### Progress on finding the pressure that gives Sn (I4_1/amd) the wanted c-axis Drude plasma energy

We have been determining, by calculation with r2SCAN in the unnamed code, which pressure gives Sn (I4_1/amd) a c-axis Drude plasma energy of 9.291 eV to within 0.040 eV. Only the settings 0, 2, 4, 6 and 8 GPa were available for runs, and no values between them have been computed.

At 0 GPa, the first calculation returned 8.553 eV.

Since the first result was too low and had come from a setting at the edge of the range, every remaining candidate lay on a single side of it. The search moved to 2 GPa, and this run gave 8.769 eV.

A linear estimate from the latest two points places the target at roughly 6.8 GPa, and the run at the nearest setting, 6 GPa, returned 9.131 eV.

A straight line through the last two runs reaches the target at about 7.8 GPa. The nearest available setting is 8 GPa, and the run there gave 9.270 eV.

That is close enough to the target of 9.291 eV, and no further runs were needed.